This search looks for the pressure at which Al6CuIr (P-6m2) has a lattice parameter a of 4.269 Å, within 0.004 Å. Each run uses r2SCAN in VASP 6.6.1. Runs are available only at 0, 2.5, 5 and 7.5 GPa.

Starting at 0 GPa, the calculation gives 4.295 Å. So far the result is too high. Because pressure usually shortens the lattice parameters, the search moved to 5 GPa. That run gave 4.245 Å. A straight line through the last two runs reaches the target at about 2.6 GPa. The nearest available setting is 2.5 GPa. It gives 4.269 Å. This value lies close enough to the target of 4.269 Å. The search is complete.

The following table gives every run from the text above. The rows follow the order of the runs.

```
pressure (GPa),a (Å)
0,4.295
5,4.245
2.5,4.269
```